Calculations with LDA in VASP are used, one candidate at a time, to find which of 13 crystals that contain indium reaches a mean nearest-neighbour distance of 2.66 Å, allowing 0.02 Å. The candidates are listed below together with their known mean atomic mass.

| candidate | structure | mean atomic mass (u) |
|---|---|---|
| GaIn2S4 | P3m1 | 61.09 |
| In2BiSb | P4mm | 140.09 |
| In2CO | P3m1 | 64.41 |
| Cs2InTlF6 | Fm-3m | 69.90 |
| In5SbAs2P2 | Imm2 | 90.77 |
| InCoNiCu | F-43m | 74.00 |
| Lu3In2N5 | C2/m | 82.46 |
| In3BN4 | P3m1 | 51.41 |
| AlIn6P7 | I-4m2 | 66.62 |
| InGeSbSe4 | I-4m2 | 89.30 |
| Al2InSb3 | P3m1 | 89.01 |
| AlGaIn2P4 | P-4m2 | 56.28 |
| InCu4Pd | F-43m | 79.24 |

Earlier results for crystals that contain indium point to a tendency for the mean nearest-neighbour distance to be larger when the mean atomic mass is higher, and the search makes use of this. The calculation for AlGaIn2P4, the first candidate, yields a mean nearest-neighbour distance of 2.40 Å. The value is too low, which points to a higher mean atomic mass. The next choice, InCu4Pd at 79.24 u, yields 2.53 Å. That is too low, so a crystal with a higher mean atomic mass is chosen next: InGeSbSe4, whose mean atomic mass is 89.30 u. It gives 2.75 Å. The last two results, taken on a straight line, point to a mean atomic mass of about 85.18 u, so Lu3In2N5 is chosen, whose mean atomic mass of 82.46 u is closest among those left. It gives 2.30 Å. A linear estimate through the previous two points places the target at a mean atomic mass near 87.93 u. Of the untried candidates, Al2InSb3 with 89.01 u lies closest and comes out at 2.67 Å. This result lies within the tolerance, and the crystal is the one sought.